**Determination of the pressure at which MgZn2SnO4 (C2/m) attains a specified volume per atom**

The task is to find the pressure at which MgZn2SnO4 (C2/m) has a volume per atom of 12.164 Å³, to within 0.070 Å³. The answer is sought through SevenNet-0 calculations in SevenNet. Only the settings 0, 4, 8 and 12 GPa may be used for the runs.

The initial run is made at 8 GPa and gives 11.108 Å³. Given that pressure lowers the volume per atom, a value that is too low points towards 4 GPa. The run at that setting gives 11.596 Å³. Drawing a straight line through the two latest results gives roughly -0.7 GPa. The run is made at 0 GPa, the nearest available, and returns 12.152 Å³. The result meets the target within the tolerance, and the search stops here, after three runs.